# ZnS (R3m): adjusting the strain along [1-100] under uniaxial stress to reach a given mean nearest-neighbour distance

In this exercise we ask at which strain along [1-100] under uniaxial stress the mean nearest-neighbour distance of ZnS (R3m) reaches 2.3573 Å, within 0.0004 Å. We answer the question with PBE calculations in VASP 6.6.1. Only -1, -0.5, 0, +0.5 and +1 % are available as settings for the runs, and any answer must be chosen from among them.

At +0.5 %, where we start, the calculation gives 2.3585 Å.

Since the value is too high and stretching a crystal usually moves its atoms apart, there is no need to test settings on the other side. The next run, at 0 %, produces 2.3575 Å.

This lies within the tolerance of the target, so the search ends here.